### Finding the strain along [1-100] under uniaxial stress that gives WTeS (P-6m2) a target density

This workflow looks for the strain along [1-100] under uniaxial stress that brings the density of WTeS (P-6m2) to 9.30 g/cm³, with a tolerance of 0.01 g/cm³. The calculations use PBE+D3(BJ) in GPAW. Only the settings 0, +1, +2 and +3 % can be computed.

The first run, at +2 %, gives 9.19 g/cm³.

Because stretching a crystal usually lowers its density, and the value so far is too low, the workflow moves to 0 %. This run gives 9.30 g/cm³. With this result inside the tolerance, the workflow stops, having used two runs in total.